Here the task was to find, among 14 crystals of space group P4mm, a crystal with a formation energy of −1.745 eV/atom (tolerance 0.070 eV/atom). We worked through them one by one with PBEsol calculations in GPAW 26.7.0.

The table below gave the mean atomic mass of each candidate, known before the search started.

```json
[
  {"candidate": "HfFeCoNi", "mean atomic mass (u)": 88.0},
  {"candidate": "CoNi3Si2Ge2", "mean atomic mass (u)": 54.6},
  {"candidate": "Ti2CuAg", "mean atomic mass (u)": 66.8},
  {"candidate": "Mn3Fe3Sn2", "mean atomic mass (u)": 71.2},
  {"candidate": "TiGe2SnO6", "mean atomic mass (u)": 40.8},
  {"candidate": "CoRuSi2", "mean atomic mass (u)": 54.0},
  {"candidate": "PtIrSiGe", "mean atomic mass (u)": 122.0},
  {"candidate": "Cs2Sn2Br3Cl3", "mean atomic mass (u)": 84.9},
  {"candidate": "RuSbO3", "mean atomic mass (u)": 54.2},
  {"candidate": "Rb2Ca2SbAs", "mean atomic mass (u)": 74.6},
  {"candidate": "In4Ni3Sn", "mean atomic mass (u)": 94.3},
  {"candidate": "MnCoNi3Pt3", "mean atomic mass (u)": 109.4},
  {"candidate": "YSc4AlN6", "mean atomic mass (u)": 31.6},
  {"candidate": "La2Al6AgAu", "mean atomic mass (u)": 74.5}
]
```

We relied on a trend from earlier results for crystals of space group P4mm: a higher mean atomic mass mostly came with a higher formation energy.

1. We picked Mn3Fe3Sn2 to start with, and it came out at 0.094 eV/atom.
2. Since the result was above the target, we moved to a lower mean atomic mass and took TiGe2SnO6 (40.8 u), which gave −1.734 eV/atom.

So this was the crystal we had been looking for.